Which of 8 films with (11-20) faces that contain nickel has a work function of 4.548 eV, within 0.010 eV? The work function is calculated with PBEsol in VASP, one candidate at a time.

The table lists the mean nearest-neighbour distance of each candidate from earlier calculations.

| candidate | crystal structure | film | mean nearest-neighbour distance (Å) |
|---|---|---|---|
| Al3NiCu(11-20) | P-3m1 | 4.1 Å | 2.43 |
| Al2NiCuPt(11-20) | P3m1 | 4.1 Å | 2.41 |
| La2Ni2I(11-20) | P-6m2 | 6.1 Å | 2.75 |
| CoNiO2(11-20) | R-3m | 4.2 Å | 1.78 |
| NiPd2IrSi2(11-20) | P3m1 | 5.9 Å | 2.35 |
| Ni3TeSe2(11-20) | – | 10 Å, Te at the surface | 2.35 |
| TiAl2Ni3(11-20) | P-3m1 | 4.1 Å | 2.41 |
| CoNiSbI(11-20) | P3m1 | 5.9 Å | 2.47 |

For films with (11-20) faces that contain nickel, mean nearest-neighbour distance and work function mostly move in opposite directions in earlier results. A larger mean nearest-neighbour distance thus points to a smaller work function. This rule is limited to films with (11-20) faces that contain nickel.

The search begins with NiPd2IrSi2(11-20). The result is 4.893 eV.

Above target. We move to a larger mean nearest-neighbour distance and calculate CoNiSbI(11-20), at 2.47 Å. This gives 4.438 eV.

The last two results, joined by a straight line, suggest a mean nearest-neighbour distance of about 2.44 Å. Next is Al3NiCu(11-20), whose mean nearest-neighbour distance of 2.43 Å comes nearest. It gives 4.637 eV.

The range from 2.43 Å to 2.47 Å is where the wanted mean nearest-neighbour distance should lie. That range follows from the results so far and the rule that guided the search. It contains no untried candidate. The closest result was 4.637 eV, for Al3NiCu(11-20). The search ends here without a match.